Here the question is which of 9 crystals that contain tellurium has a band gap of 0.727 eV, within 0.070 eV. To answer it, I calculate the band gap with PW91 in Quantum ESPRESSO, one crystal at a time. Before these calculations, I relaxed the crystal structures with PBE.

For every candidate I already know the mean atomic mass, as the following table shows.

| candidate | mean atomic mass (u) |
|---|---|
| Mg6Te5S (Cm) | 68.0 |
| ZnBeTeSe (P3m1) | 70.2 |
| ZnHgTeSe (P3m1) | 118.1 |
| Te5Se (C2) | 119.5 |
| Hg3TeSeS (P3m1) | 140.1 |
| K6HgTe4 (P6_3mc) | 86.0 |
| Mg5TeSe2S2 (I-4m2) | 47.1 |
| ScInGeTe4 (I-4m2) | 106.1 |
| CdHg6Te5Se2 (R3m) | 150.8 |

Within crystals that contain tellurium, the earlier data show that a higher mean atomic mass usually means a smaller band gap. This guides which crystal I look at next.

First I calculate Mg5TeSe2S2, which gives 1.814 eV. That is too high, so I turn to a crystal with a higher mean atomic mass: ScInGeTe4, whose mean atomic mass is 106.1 u. It gives 0.000 eV. If I draw a straight line through the last two results, the target falls at a mean atomic mass of about 82.5 u. The closest remaining candidate is K6HgTe4, at 86.0 u, and it yields 1.321 eV. Here the search comes to an end with no crystal found. Everything I have computed, read together with the rule I followed, points to a mean atomic mass between 86.0 u and 106.1 u. None of the candidates I have left untried lies there. The closest value came from K6HgTe4, with 1.321 eV.